Maximum zone-centre phonon frequency without LO shift across crystals of space group P4mm: locating a wanted value

Among 9 crystals of space group P4mm, we want one with a maximum zone-centre phonon frequency without LO shift of 213.8 cm⁻¹, give or take 20.0 cm⁻¹. The calculations use vdW-DF-cx in SIESTA and treat one candidate per run.

The table below lists the mean nearest-neighbour distance of every candidate, as known from earlier calculations.

| candidate | mean nearest-neighbour distance (Å) |
|---|---|
| CdSnO2 | 2.2324 |
| WMoO6 | 1.8261 |
| GePbO2 | 2.1676 |
| ZnSnTe2 | 2.8637 |
| MgGeO2 | 2.0276 |
| ZnSnSe2 | 2.6671 |
| ZnSnS2 | 2.5339 |
| ZnSnO2 | 2.0794 |
| MgPbO2 | 2.1351 |

In earlier results for crystals of space group P4mm, the maximum zone-centre phonon frequency without LO shift has mostly been lower where the mean nearest-neighbour distance is larger, so the mean nearest-neighbour distance serves as a guide for picking candidates.

First up is GePbO2, with a result of 428.2 cm⁻¹.

That is too high, so the next candidate has a larger mean nearest-neighbour distance: ZnSnS2, with 2.5339 Å. It gives 295.6 cm⁻¹.

Drawing a straight line through the last two results, we expect the target near a mean nearest-neighbour distance of 2.7599 Å. The closest remaining candidate is ZnSnSe2 at 2.6671 Å, which gives 205.2 cm⁻¹.

That settles it after three runs: this crystal is the one we were looking for.